Among 12 crystals of three elements, one with a band gap of 2.293 eV, within 0.200 eV, is sought. Calculations with PBE0 in VASP 6.6.1 are run one candidate at a time. The structures used here were relaxed with PBE before these calculations were made. For each candidate, the known mean atomic mass is shown in the table.

```
candidate     structure  mean atomic mass (u)
PbAs2O6           P-31m                 50.34
Si3SnO8             P-4                 27.58
Mn3CdSe4           P3m1                 74.14
Mg3B2S6            Pnnm                 26.08
MgZn2Te3           P3m1                 89.64
ScInN2             P3m1                 46.95
TiPtGe     half-Heusler                105.19
HfSnS4             Imma                 70.91
Si5PbC6            P3m1                 34.97
Nb2Pd3Se8          Pbam                 87.45
TaNbO5               Pm                 50.55
Al5BN6              R32                 19.15
```

Among crystals of three elements, a higher mean atomic mass mostly goes with a smaller band gap. This follows from earlier results and guides the search. First, MgZn2Te3 is calculated. The result is 2.794 eV. This is too high, so the next candidate has a higher mean atomic mass: TiPtGe, with 105.19 u. It gives 2.282 eV. The value fits the target within the tolerance. The search ends after two runs.